We sought the biaxial strain in the (0001) plane at which the strain normal to the plane of MgZnSiGeO6 (R3) reaches -1.53 % within 0.20 %, using rigid-ion Morse calculations in LAMMPS 22 Jul 2025. Calculations are available only at the following settings: -3, -1.5, +1.5 and +3 %.

An initial calculation at -3 % yields 1.71 %. It is known that a crystal that is stretched in a plane usually gets thinner across it. As the value so far was too high, the search moved to +1.5 %, where the result was -0.77 %. From a linear estimate based on the last two runs, the target should be reached near +2.9 %. The run at +3 %, the nearest available setting, gives -1.46 %. This agrees with the target of -1.53 % within the tolerance, and the search ends after three runs.